BaAg2GeS4 (I-42m): density as a function of share of S replaced by Se

For BaAg2GeS4 (I-42m), the share of S replaced by Se was sought at which the density equalled 5.52 g/cm³ to within 0.04 g/cm³. The density was calculated with r2SCAN using VASP 6.6.1. Only the settings 0, 25, 50, 75 and 100 % were accessible to the calculations.

Starting at 100 %, the calculation gave a value of 5.72 g/cm³. Because the opening run sat at an extreme of the range and its result exceeded the target, the search continued from the one side left open. Setting 75 % was tried next and yielded 5.53 g/cm³. The value was within the tolerance, so the search concluded after two runs.